**Selecting from crystals that contain strontium by formation energy**

Which of 13 crystals that contain strontium has a formation energy of −3.39 eV/atom, to within 0.07 eV/atom? We calculate the formation energy with PBEsol in VASP, one candidate at a time. We already have the volume per atom for each candidate from previous calculations:

| candidate | volume per atom (Å³) |
|---|---|
| SrRu2SnO6 (Fm-3m) | 12.0 |
| SrPbO2 (P4/mmm) | 17.1 |
| Sr2TaInO6 (P4/mmm) | 13.7 |
| Sr2TiNbSe6 (P-3m1) | 24.1 |
| SrLaTiAlO6 (F-43m) | 11.2 |
| Sr2CeWS6 (P4/mmm) | 24.4 |
| BaSrO4 (Cmmm) | 15.0 |
| BaSr2Sn3O9 (P4/mmm) | 13.6 |
| Sr2MnO4 (I4/mmm) | 12.5 |
| NaSr2OsS6 (Fm-3m) | 22.1 |
| SrCuPbO4 (I4mm) | 12.7 |
| SrSnPCl (R3m) | 28.8 |
| SrHf2SnO6 (P4/mmm) | 13.7 |

The choice is guided by what earlier results show for crystals that contain strontium, namely that a larger volume per atom mostly comes with a higher formation energy. Our first choice is Sr2MnO4. Its formation energy is −2.57 eV/atom. Too high. The next candidate, SrLaTiAlO6, has a smaller volume per atom (11.2 Å³) and gives −3.36 eV/atom. The search is therefore over: this crystal meets the requirement.